# Selecting a crystal from crystals of four elements by its effective hole mass

Which of 8 crystals of four elements has an effective hole mass of 2.8 mₑ, within 0.1 mₑ? To answer this, the effective hole mass was calculated one candidate at a time using OFR2 in VASP 6.6.1. For the structures, I used geometries that had been relaxed earlier with HSE06. Earlier calculations provide the band gap of all the candidates, and these values are collected in the following table.

| candidate | band gap (eV) |
|---|---|
| Sc3Ga3WO12 (R3) | 3.5 |
| Be2Cd3Se4S (I-4m2) | 1.2 |
| AlGa3Ag4Se8 (C2) | 0.7 |
| Sc3In3WO12 (R3) | 3.1 |
| Sc3Al3WO12 (R3) | 3.6 |
| ZnSnAsP (I2_12_12_1) | 0.5 |
| Mg2CdSeS2 (Cmc2_1) | 2.5 |
| AlGa3Ag4Te8 (C2) | 0.6 |

Previous results for crystals of four elements reveal a tendency for a larger band gap to accompany a larger effective hole mass, and the candidates were chosen with this in mind. The first candidate is Sc3Al3WO12, whose effective hole mass comes out as 7.0 mₑ. The value is above the target, so the search moves to a candidate with a smaller band gap. This is AlGa3Ag4Se8, whose band gap is 0.7 eV, and it gives 0.2 mₑ. As this is too low, a crystal with a larger band gap was needed, so Mg2CdSeS2 (band gap of 2.5 eV) came next and gave 0.7 mₑ. Because the last result is too low, Sc3Ga3WO12 was taken next, as its band gap of 3.5 eV is larger, and the calculation gives 2.8 mₑ. This value is sufficiently close to the target, so this crystal is the one the search was aiming for.